Target: a minimum direct gap of 1.58 eV, tolerance 0.05 eV, among 8 crystals of space group Fmm2 that contain nitrogen. The calculations use rev-vdW-DF2 in Quantum ESPRESSO and treat one candidate at a time.

The mean atomic mass of every candidate is already known:

```
candidate  mean atomic mass (u)
Al2B3N5                    15.6
In2B3N5                    33.2
B8AsN7                     16.2
ScB2N3                     18.1
BN                         12.4
B8PN7                      13.5
GaN                        41.9
InB2N3                     29.7
```

In crystals of space group Fmm2 that contain nitrogen, a higher mean atomic mass usually comes with a smaller minimum direct gap, according to earlier results. The search relies on this. For Al2B3N5, the first candidate, the calculation gives 3.30 eV. That is too high, so the next candidate has a higher mean atomic mass: In2B3N5, at 33.2 u. It gives 2.51 eV. The value is too high. Next comes GaN, with a higher mean atomic mass of 41.9 u, and it gives 1.61 eV. The value falls within the tolerance, which makes this the crystal the search looks for.